This part looks for a crystal among 10 crystals of three elements whose minimum direct gap is 1.2 eV, with a tolerance of 0.1 eV. Candidates are calculated one after the other with PBEsol+SOC, using VASP. For each candidate, the volume per atom has been calculated before, and the values are given in the table below.

| candidate | volume per atom (Å³) |
|---|---|
| ScPtSb (half-Heusler) | 20.936 |
| ScNiSb (half-Heusler) | 18.332 |
| Ga3AlAs4 (P-43m) | 22.748 |
| AlAgO2 (P6_3/mmc) | 10.949 |
| Mg4As2S (P-6m2) | 25.971 |
| ScPdSb (half-Heusler) | 20.777 |
| SnPbSe2 (R-3m) | 27.183 |
| Mg4As2Se (P-6m2) | 27.086 |
| ZnCdTe2 (P-4m2) | 31.003 |
| Al2SbAs (P-4m2) | 26.010 |

For crystals of three elements, previous calculations suggest that a larger volume per atom usually goes together with a smaller value of the minimum direct gap. The search made use of this trend.

For the first candidate, Al2SbAs, the calculated minimum direct gap is 0.4 eV. The value is too low. The next choice is therefore ScNiSb, which has a smaller volume per atom of 18.332 Å³, and its result is 1.3 eV. This is within the tolerance of the target, so this crystal is the one that was looked for.